Search over thickness of a film with (001) faces for a target band gap in NaBr (rock salt)

At what thickness of a film with (001) faces does the band gap of NaBr (rock salt) come to 5.09 eV, within 0.01 eV? To answer this, we carried out r2SCAN calculations with VASP. We did not relax the structures again. They had already been relaxed with PBEsol. Only the settings 5.9, 8.9, 11.8 and 14.8 Å are accessible in these calculations.

The search begins at 8.9 Å, with a result of 5.13 eV.

The result is too high, but with only one point the direction of change is unknown. A second run at 5.9 Å gives 5.22 eV.

The value moved away from the target instead of toward it. A run on the other side, at 11.8 Å, yields 5.12 eV.

Moving in the same direction, but further, to 14.8 Å, gives 5.09 eV.

That result lies within the tolerance, so the search stops after four runs.